### MoO3 (single layer): setting the effective electron mass by means of biaxial strain in its plane

The aim is to find the biaxial strain in its plane at which the effective electron mass of MoO3 (single layer) reaches 0.873 mₑ, within 0.020 mₑ. This is determined by calculations with GLLB-SC in GPAW 26.7.0. The crystal structures used in these calculations had previously been relaxed with PBEsol. The set of admissible settings is restricted to 0, +0.75, +1.5 and +2.25 %.

At 0 %, the starting point, the calculation returns 0.642 mₑ. At the extreme setting used first, the computed value is too low. The remaining settings lie on a single side, and +1.5 % is taken next. It gives 0.808 mₑ. Fitting a straight line to the two most recent runs gives an estimate of about +2.09 %. The nearest setting that can be used is +2.25 %, where the result is 0.911 mₑ. Since +1.5 % and +2.25 % are neighbours and their results fall on either side of 0.873 mₑ without meeting the tolerance, no further setting remains to be tried. Of the two, +2.25 % comes closest, with 0.911 mₑ. Interpolating linearly gives an estimate of about +1.97 %.

The table below lists each of the runs described above in the sequence in which they were carried out.

| strain (%) | electron mass (mₑ) |
|---|---|
| 0 | 0.642 |
| 1.5 | 0.808 |
| 2.25 | 0.911 |